Among 10 crystals with the half-Heusler structure, one with a volume per atom of 17.45 Å³, within 0.20 Å³, was sought. The volume per atom was calculated for one candidate at a time with CP2K at the PBE level.

Known values of the mean atomic mass for the candidates are listed as follows.

| candidate | mean atomic mass (u) |
|---|---|
| AlInAu | 112.92 |
| MnPtSb | 123.93 |
| HfCoSb | 119.73 |
| ZrCoSb | 90.64 |
| HfFeSe | 104.44 |
| CePdBi | 151.84 |
| TiCoSb | 76.19 |
| TaPtSi | 134.71 |
| LiAgO | 43.60 |
| InAgO | 79.56 |

Since, for crystals with the half-Heusler structure, a higher mean atomic mass has mostly been accompanied by a larger volume per atom in earlier results, candidates are chosen with this in view.

For ZrCoSb, calculated first, the result was 19.16 Å³.

Since the last result was too high, a candidate with a lower mean atomic mass was taken. For TiCoSb (76.19 u), 17.24 Å³ was obtained.

A linear estimate from the last two results placed the target at a mean atomic mass of about 77.77 u. The nearest candidate left was InAgO (79.56 u), which gave 17.42 Å³.

This crystal meets the tolerance and is recorded as the result of the search, which required three runs.